Matching a required volume per atom among crystals of space group Pc

The search is for a crystal among 11 crystals of space group Pc whose volume per atom is 15.7 Å³, within 0.4 Å³. Candidates are calculated one at a time with PBE in CP2K. The following table gives the known mean atomic mass of every candidate.

```
candidate  mean atomic mass (u)
AlGaPN                     35.4
Ti2SiGe3                   57.0
Os2P2NCl                   82.0
HfTiO4                     48.4
WMoO6                      47.0
ZrHfSe4                    97.6
AlGaIn2N4                  47.8
Nb2AsP                     72.9
HfSnS4                     70.9
ZrNbO4                     41.4
Zn2SiGeN4                  35.9
```

Since earlier results for crystals of space group Pc mostly pair a higher mean atomic mass with a larger volume per atom, the candidates are chosen accordingly.

First, Nb2AsP is calculated. Its volume per atom comes out as 17.0 Å³. To bring the value down, a crystal with a lower mean atomic mass is needed. HfSnS4, with 70.9 u, gives 20.9 Å³. The result for HfSnS4 moved away from the target, against the rule of thumb, so the mean atomic mass is not all that counts. The search goes on. Since the value is too high, WMoO6 is chosen next for its lower mean atomic mass of 47.0 u. It yields 13.9 Å³. A straight line through the last two results puts the target at a mean atomic mass of about 53.1 u. Among the crystals left, Ti2SiGe3 comes nearest, with 57.0 u, and it gives 15.8 Å³. It is thus the crystal that was looked for.